At which pressure does the volume per atom of In2Ge2O7 (Fd-3m) come to 10.53 Å³, within 0.02 Å³? Calculations with MACE-MPA-0+D3(BJ) in MACE 0.3.16 are used to answer this. Runs can be performed at 0, 2, 4 and 6 GPa, and at no other setting.

Run 1 is made at 0 GPa and gives 10.74 Å³.
It is known that pressure lowers the volume per atom. As the value was too high, the search moved to 4 GPa, and the result was 10.53 Å³.
The result agrees with the target of 10.53 Å³ within the tolerance, so no further runs were made.